Calculations with MACE-MPA-0+D3(BJ) in MACE serve to determine the biaxial strain in the (001) plane at which SiSn (Cm) reaches a mean nearest-neighbour distance of 2.5088 Å, within 0.0010 Å. The accessible settings are limited to -1, 0, +1 and +2 %, and no intermediate values can be run.

The search starts at 0 %, which gives 2.5002 Å.

At this stage the value is too low. Given that stretching a crystal usually moves its atoms apart, +2 % is the setting to try next, and it gives 2.5185 Å.

A straight line through the last two runs reaches the target at about +0.9 %. The nearest available setting is +1 %, which gives 2.5089 Å.

Here the result falls within the tolerance, which concludes the search.

In order of execution, the runs discussed so far are summarized below.

```
strain (%)	mean nearest-neighbour distance (Å)
0	2.5002
2	2.5185
1	2.5089
```